**Si6Ge (R3m): solving for the biaxial strain in the (0001) plane at a wanted density**

For Si6Ge (R3m), I searched for the biaxial strain in the (0001) plane that gives a density of 2.783 g/cm³ within 0.007 g/cm³, using LDA in SIESTA 5.4.2. There are no runs outside -1, 0, +1 and +2 %, so intermediate settings cannot be checked.

At −1 % the result is 2.875 g/cm³.

Current result: too high. Stretching a crystal usually lowers its density, so the correction points one way, and 0 % is the next run. It gives 2.830 g/cm³.

The last two runs, joined by a straight line, reach the target at roughly +1.0 %. At +1 %, the nearest possible setting, the result is 2.786 g/cm³.

The target was 2.783 g/cm³, and this result is within the tolerance, which ends the search.

Below is the complete record of runs, in chronological order.

```
strain (%)  density (g/cm³)
−1                    2.875
0                     2.830
1                     2.786
```